Here the task was to find, among 10 crystals of 5 elements, a crystal with a transverse speed of sound of 1.702 km/s (tolerance 0.070 km/s). We worked through them one by one with PET-OMat-S calculations in UPET 0.3.1.

The table below gave the volume per atom for every candidate, taken from earlier calculations.

| candidate | volume per atom (Å³) |
|---|---|
| Zn2CdHgTe2Se2 (Pm) | 29.887 |
| MnAl5Co2CuPt (Pm) | 12.832 |
| Ag2HgGeTe3Se (Ama2) | 31.835 |
| ZnGa2CdCu2S6 (P1) | 20.354 |
| ZrTa2Nb2WN6 (P-6) | 11.770 |
| Mg4CoNiIr10B4 (P4/m) | 12.907 |
| CdAg2SnTe2Se2 (Aem2) | 32.067 |
| HfTiNbRuN4 (P2/m) | 10.616 |
| MgCdWGeO6 (R3) | 12.962 |
| Ta3NbGe4Bi2Sb2 (I4mm) | 20.128 |

Earlier results for crystals of 5 elements showed that those with a larger volume per atom mostly had a lower transverse speed of sound. We used that to guide the choice.

First up was ZrTa2Nb2WN6. Its transverse speed of sound was 3.849 km/s. With the result above the target, we chose CdAg2SnTe2Se2, which had a larger volume per atom at 32.067 Å³, and got 1.397 km/s. From the last two results, a straight line gave about 29.542 Å³ as the volume per atom to aim for. Among the remaining crystals Zn2CdHgTe2Se2 was closest, at 29.887 Å³, and it gave 1.734 km/s. That matched the target of 1.702 km/s, and the search ended after three runs.